Here we search for the strain along [010] under uniaxial stress that brings the minimum direct gap of Bi2Sb2Te3Se3 (Cm) to 0.32 eV within 0.01 eV, using LAK in VASP. Before these calculations, the structures had been relaxed with PBE+D3(BJ), which is not the method used for the values here. Keep in mind that runs are possible only at -3, -2, -1 and 0 %.

We begin with 0 %, which gives 0.43 eV.

The first run used a setting at one end of the range, and its value came out too high. That leaves only settings on one side, so the next run uses -2 %, which gives 0.38 eV.

We moved in the right direction, just not far enough. The next run, at -3 %, gives 0.32 eV.

Since this lies within the tolerance, we stop here.

Here are the runs from this section once more, in the order in which they were done.

| strain (%) | minimum direct gap (eV) |
|---|---|
| 0 | 0.43 |
| -2 | 0.38 |
| -3 | 0.32 |